Calculations with Tersoff in LAMMPS 22 Jul 2025 show at which biaxial strain in the (0001) plane the mean nearest-neighbour distance of SiO2 (P6_222) comes to 1.643 Å, within 0.001 Å. The available settings are -2, -1, 0, +1 and +2 %. No others can be used.

The search begins at 0 %, with a result of 1.638 Å. The current result is too low. Because stretching a crystal usually moves its atoms apart, the search turned to +1 %, which gave 1.640 Å. A linear estimate from the last two runs points to about +2.5 %. We run the closest setting, +2 %, and get 1.643 Å. The value falls within the tolerance. The search took three runs in all.

The following table gives every run, in the order of calculation.

\begin{tabular}{lr}
\hline
strain (\%) & mean nearest-neighbour distance (Å) \\
\hline
0 & 1.638 \\
1 & 1.640 \\
2 & 1.643 \\
\hline
\end{tabular}